The electron affinity of films with (010) faces and the search for a match

There are 12 films with (010) faces to choose from. We want one with an electron affinity of 3.0 eV, give or take 0.2 eV. Each candidate is calculated in turn with PBE in CP2K 2026.2.

Past calculations have worked out the band gap for each of these crystals. The table below collects them.

\begin{tabular}{lrrr}
\hline
candidate & crystal structure & film & band gap (eV) \\
\hline
AlGaSe3(010) & Cc & 13.7 Å & 1.4 \\
ZrO2(010) & P2\_1/c & 5.2 Å & 2.3 \\
LaTaO4(010) & Cmc2\_1 & 7.5 Å & 3.4 \\
SrSiN2(010) & P2\_1/c & 7.3 Å & 1.8 \\
Si2GeC(010) & Cm & 6.9 Å & 0.3 \\
CaF2(010) & – & 7 Å, F at the surface & 6.7 \\
SnSiO4(010) & Cmmm & 13.0 Å & 1.4 \\
AlGaInP3(010) & Imm2 & 4.0 Å & 1.7 \\
ScGaIn2N4(010) & – & 9 Å, Ga at the surface & 0.2 \\
HfSnO4(010) & – & 10 Å, O at the surface & 1.1 \\
TiPdSi2(010) & Pmc2\_1 & 4.8 Å & 0.2 \\
AlGa2P3(010) & – & 12 Å, P at the surface & 1.2 \\
\hline
\end{tabular}

Earlier results give a useful hint, at least for films with (010) faces. The band gaps and electron affinities mostly move in opposite directions. So a candidate with a larger band gap likely has a smaller electron affinity.

1. For AlGaSe3(010), the first candidate, the electron affinity is 4.6 eV.
2. Too high. LaTaO4(010) has a larger band gap, namely 3.4 eV, so it comes next. It gives 3.0 eV.

This crystal is the one that was sought, and the search stops.